**Finding a crystal with a chosen effective hole mass among crystals that contain scandium**

Which of 10 crystals that contain scandium has an effective hole mass of 0.89 mₑ, within 0.07 mₑ? We calculate the effective hole mass one candidate at a time with PBE in CP2K.

The candidates and their band gaps, known from earlier calculations, are listed below.

```
candidate   structure  band gap (eV)
Y2Sc3GaN6          R3          1.370
Sc2Sn2Se5          Cm          0.708
LuScB2O6          R-3          4.386
ScTaO4           C2/m          3.605
CsScHf2O6      P4/mmm          1.688
Sc2GeSe2S2       Imm2          0.591
YSc2InN4         P2/m          0.804
YSc2Al2N5        C2/m          0.622
CaSc2HfO6          R3          4.449
YScGaN3          Imm2          0.983
```

Previous results for crystals that contain scandium suggest that their effective hole mass mostly rises with the band gap, being larger where the band gap is larger. This relation guided which candidates were tried.

The first calculation, for YSc2Al2N5, yields 0.42 mₑ. The result is below the target, so YScGaN3, with a larger band gap of 0.983 eV, is calculated next and gives 0.55 mₑ. A linear estimate from the last two results places the target near a band gap of 1.927 eV, so we take CsScHf2O6, the closest remaining candidate at 1.688 eV, which yields 1.18 mₑ. The straight line through the last two points reaches the target at a band gap near 1.363 eV, and Y2Sc3GaN6, whose band gap of 1.370 eV is closest among those left, yields 0.55 mₑ. Taken together, the results so far and the rule that guided the search place the wanted crystal at a band gap between 1.370 eV and 1.688 eV, yet none of the candidates still untried falls in that interval. The closest result came from CsScHf2O6, at 1.18 mₑ, and the search ends here after four runs.